Let's find, for Co2Ni2Cu (R3m), the biaxial strain in the (0001) plane at which the volume per atom is 10.19 Å³, allowing 0.02 Å³ either way. The calculations are done with LDA in Quantum ESPRESSO 7.5. The runs available to us cover -0.75, 0, +0.75 and +1.5 %, and nothing in between.

Starting with -0.75 %, the result is 10.07 Å³.

We are too low at this point. The physics helps here: stretching a crystal usually gives it more volume. So we move to 0 %, and that gives 10.18 Å³.

Close enough to 10.19 Å³, and the search ends after two runs.